Using VASP with PBEsol, I searched for the biaxial strain in the (110) plane at which the density of ZnO (zinc blende) comes to 5.870 g/cm³, within 0.010 g/cm³. For this check, the available settings are -4.5, -3, -1.5 and 0 %, so the answer has to come from one of those.

The first calculation, at 0 %, gives 5.706 g/cm³. Stretching a crystal usually lowers its density. Given that the value is too low, -3 % is the sensible next setting, and it gives 5.875 g/cm³. That meets the target of 5.870 g/cm³ within the tolerance. The search is finished.